Determination of the pressure that gave CaSiO3 (cubic perovskite) the wanted minimum direct gap

For CaSiO3 (cubic perovskite), the pressure was sought at which the minimum direct gap equalled 5.59 eV to within 0.03 eV. All runs used AM05 in Elk 10.4.9. Structural relaxation had been done separately, with HSE06. Runs were possible only at 0, 3, 6 and 9 GPa.

Run one was done at 0 GPa and gave 5.05 eV. The search started from an end setting, where the value was found to be too low. This left settings on one side only. 3 GPa followed and yielded 5.23 eV. A straight line through the last two runs reached the target at about 9.0 GPa. The nearest available setting was 9 GPa, which gave 5.58 eV. The result met the target of 5.59 eV within the tolerance, so no further runs were made.